# Finding the biaxial strain in the (100) plane that gives CuAgS (Cmcm) its wanted volume per atom

The task: find the biaxial strain in the (100) plane that gives CuAgS (Cmcm) a volume per atom of 17.823 Å³, within 0.020 Å³. We use PBEsol in Quantum ESPRESSO. The available runs use 0, +0.75, +1.5 and +2.25 %, and nothing lies in between.

Starting at 0 %, we find 17.567 Å³. So far the value is too low. We know that stretching a crystal usually gives it more volume. This points to +1.5 % as the next setting, and it yields 17.834 Å³.

The result falls within the tolerance, which completes the search. The runs suggest, by interpolation, that exactly 17.823 Å³ lies at about +1.438 %.